# Density of GaInO3 (R-3) versus biaxial strain in the (0001) plane: search for a target value

The density of GaInO3 (R-3) should reach 6.896 g/cm³, within 0.006 g/cm³. The biaxial strain in the (0001) plane needed for this is found by PBEsol calculations in VASP. Runs can be made at -0.5, 0, +0.5 and +1 % and at no other settings.

Starting at -0.5 %, the result is 6.935 g/cm³.

The value so far is too high. Since stretching a crystal usually lowers its density, the next setting is 0 %, which gives 6.897 g/cm³.

This is within tolerance of the target, 6.896 g/cm³, and the search ends after two runs.